## MgZnO2 (P3m1): elastic constant C44 against biaxial strain in the (0001) plane

The biaxial strain in the (0001) plane is sought at which MgZnO2 (P3m1) has an elastic constant C44 of 45.5 GPa, with a tolerance of 0.5 GPa. Calculations with PBEsol in Quantum ESPRESSO 7.5 decide the question. Only the settings -1.5, -0.75, 0, +0.75 and +1.5 % can be computed.

At 0 % the calculation yields 42.8 GPa. Too low. With one point the direction is undetermined, so the next run is at +0.75 %: 45.5 GPa. The deviation from 45.5 GPa is within the tolerance. The search is complete after two runs.